# Which of the crystals of space group Fd-3m reaches the wanted minimum direct gap?

Among 11 crystals of space group Fd-3m, we look for a minimum direct gap of 2.8 eV within 0.1 eV, running PBEsol calculations in FLEUR for one candidate at a time. All structures have already been relaxed with PBE, and we use them as they are. Below, we list the mean atomic mass of each candidate, available before the search.

```
candidate  mean atomic mass (u)
Sn3N4                      58.9
SnS2                       60.9
Y2Hf2O7                    58.8
Ta2Pb2O7                   80.8
PtS2                       86.4
Y2Ti2O7                    35.0
TiO2                       26.6
Cd2Sb2O7                   52.8
Y2Zr2O7                    42.9
Si3N4                      20.0
LiRhO2                     35.5
```

Earlier results for crystals of space group Fd-3m show that those with a higher mean atomic mass mostly have a smaller minimum direct gap, and this guides the choice.

We start with TiO2, which gives 3.2 eV. To bring the value down, we take Y2Ti2O7, a crystal with a higher mean atomic mass of 35.0 u. The result is 2.8 eV. With this result the crystal matches 2.8 eV, and the search stops after two runs.